PBE+D3(BJ) calculations in VASP locate the strain along [11-20] under uniaxial stress that gives InSbTe3 (R3m) a volume per atom of 30.96 Å³, within 0.01 Å³. We can run calculations only at -1, 0, +1 and +2 %.

The first run, at 0 %, gives 30.79 Å³.

The current result is too low, and stretching a crystal usually gives it more volume. The search therefore tries +2 % next and obtains 30.96 Å³. This lies within the tolerance around the target of 30.96 Å³, so the search stops after two runs.